Calculations with PET-OMat-S in UPET 0.3.1 seek the pressure at which the minimum optical phonon frequency of NbN (WC type) equals 552.3 cm⁻¹, within 2.0 cm⁻¹. Calculations are available only at 0, 4, 8 and 12 GPa.

The first run is made at 0 GPa. The result is 520.4 cm⁻¹. A result that is too low at an extreme setting leaves settings on one side only. The search therefore continued with 8 GPa. This run gave 542.2 cm⁻¹. By a linear estimate, the target lies at about 11.7 GPa. The run is made at 12 GPa, the nearest possible setting. It yields 552.3 cm⁻¹. This is within the tolerance, and the search ended.